At which pressure does Zn2Cd4TeS5 (P3m1) reach a volume per atom of 24.080 Å³, within 0.040 Å³? This is determined by calculations with PET-OMAD-S in UPET. Calculations are available only at 0, 0.5, 1 and 2 GPa.

Starting value: 24.293 Å³ at 0 GPa. Value so far: too high. Physically, pressure lowers the volume per atom. The search therefore moves to 1 GPa, with the result 23.902 Å³. From the last two points, a straight line predicts the target at about 0.54 GPa. Running at 0.5 GPa, the nearest available value, gives 24.094 Å³. The result matches 24.080 Å³ within the tolerance. The search ends after three runs.